# Selecting from crystals of space group I4/m by minimum direct gap

Which of the 9 crystals of space group I4/m has a minimum direct gap of 0.623 eV, within 0.070 eV? We calculate the minimum direct gap of one candidate after another with PBE in CP2K 2026.2. For reference, the table lists the formation energy of each candidate, taken from earlier calculations.

| candidate | formation energy (eV/atom) |
|---|---|
| La2GePbO6 | -2.17 |
| La2SiPbO6 | -2.47 |
| Sr2VBiO6 | -2.25 |
| Sr2TaBiO6 | -2.55 |
| YIn4N5 | -0.08 |
| MgZn2WO6 | -1.77 |
| HfTiPb2O6 | -2.45 |
| HfPbO3 | -2.57 |
| MgMoPb2O6 | -1.80 |

For crystals of space group I4/m, earlier results indicate that the formation energy and the minimum direct gap mostly move in opposite directions, with a higher formation energy going with a smaller minimum direct gap. We let this guide the search.

The first candidate is La2GePbO6, whose minimum direct gap comes out at 2.284 eV.

Since the result is above the target, we turn to a crystal with a higher formation energy, namely YIn4N5 (-0.08 eV/atom). It gives 0.620 eV.

We have therefore found the crystal in question and can stop here.